Searching over the biaxial strain in the (001) plane to reach a target minimum optical phonon frequency for MgZn3O4 (I-42m)

Our goal was a minimum optical phonon frequency of 131.14 cm⁻¹, within 0.40 cm⁻¹, for MgZn3O4 (I-42m). The question was which biaxial strain in the (001) plane gave this, and we found out by calculation with PBE in VASP. We could only run calculations at -1.5, -0.75, 0, +0.75 and +1.5 %, so we limited the search to these settings.

We began with a run at 0 %, which gave 134.66 cm⁻¹. The result was too high. With only one point we could not know which way to go, so a second run at +1.5 % followed. It gave 139.37 cm⁻¹. That step took us away from the target. We went the other way, to -0.75 %, and got 132.50 cm⁻¹. A straight line through the last two runs reached the target at about -1.20 %. The nearest setting available was -1.5 %, which gave 130.93 cm⁻¹. That result fell within the tolerance of the target, and we ended the search after four runs.